We search 11 crystals that contain zinc for a band gap of 9.30 eV, with a tolerance of 0.10 eV, calculating one candidate at a time with GLLB-SC in GPAW 26.7.0. Structural relaxation was done beforehand, with PBEsol.

The following table gives the known mean atomic mass for each candidate.

```
candidate          mean atomic mass (u)
Mg2ZnS3 (P-3m1)                      35
ZnPbS2 (Cm)                          84
ZnHgS2 (R3m)                         83
MgZn3S4 (Pm)                         44
ZnGeN2 (R-3m)                        42
MgZnS2 (Cm)                          38
ZnCdP4 (F222)                        50
Zn3CdO4 (Pm)                         47
Ca2ZnF6 (Immm)                       29
Zn2Cd2SeS3 (Fmm2)                    66
Zn3BeS4 (P3m1)                       42
```

Among crystals that contain zinc, a higher mean atomic mass has mostly gone with a smaller band gap in earlier results. This helps us decide which candidate to try.

The search begins with Zn2Cd2SeS3, for which the result is 2.45 eV. To bring the value up, we pick a crystal with a lower mean atomic mass: Ca2ZnF6, at 29 u. This gives 9.30 eV. The target of 9.30 eV is met within the tolerance, so this is the crystal we wanted.